At which pressure does the mean nearest-neighbour distance of MnFeNiPt (Pmmm) reach 2.508 Å, to within 0.001 Å? Calculations with PET-OMat-S in UPET 0.3.1 can answer that. Not every setting is open to calculation. Runs can be carried out at 0, 1.5, 3 and 4.5 GPa only.

To begin with, a calculation at 0 GPa yields 2.525 Å.

It is well established that pressure usually brings the atoms closer together. Given that the current value is too high, 3 GPa is the natural next choice, and it yields 2.513 Å.

A straight line through the last two runs reaches the target at about 4.2 GPa. The nearest available setting is 4.5 GPa, which gives 2.508 Å.

That meets the target within the tolerance, so no further runs are needed.